Searching among crystals of space group R3 that contain oxygen for a given band gap

I wanted to find out which of 12 crystals of space group R3 that contain oxygen had a band gap of 2.275 eV, within 0.100 eV. The candidates were calculated one at a time with LDA in SIESTA. Before these calculations, all structures had been relaxed with PBE.

The following table lists the candidates with their mean atomic mass, which did not need to be calculated.

| candidate | mean atomic mass (u) |
|---|---|
| HfZnCdGeO6 | 52.49 |
| Sc2GeSnO6 | 37.72 |
| TaNbH2O6 | 37.19 |
| Cr3NiO6 | 31.07 |
| MgZnSi2O6 | 24.18 |
| ScGaIn2O6 | 44.03 |
| MgZnGe2O6 | 33.09 |
| CaSc2SnO6 | 34.47 |
| TaNbAg2O6 | 58.56 |
| FeRuBi2O6 | 67.09 |
| NaLiNb2O6 | 31.17 |
| HfCd2GeO6 | 57.19 |

Among crystals of space group R3 that contain oxygen, a higher mean atomic mass had mostly come with a smaller band gap in earlier results, so this trend was followed when picking candidates. First, HfCd2GeO6 was calculated, giving a band gap of 1.844 eV. To bring the value up, a candidate with a lower mean atomic mass was needed. The choice was HfZnCdGeO6, at 52.49 u, and its result was 2.261 eV. HfZnCdGeO6 met the target with 2.261 eV, after two runs.